Ga3SbAs2 (Imm2): choosing the share of As replaced by P to reach a given lattice parameter c

The question here is at which share of As replaced by P the lattice parameter c of Ga3SbAs2 (Imm2) reaches 5.779 Å, within 0.008 Å. I answered it with PBEsol+D3 calculations in SIESTA. Only a fixed set of settings could be run, namely 0, 25, 50, 75 and 100 %.

My first calculation was made at 50 % and gave 5.736 Å. The value was too low. Since one run alone does not indicate the direction, a second run followed at 25 %, giving 5.774 Å. This falls within the tolerance, and the search was complete.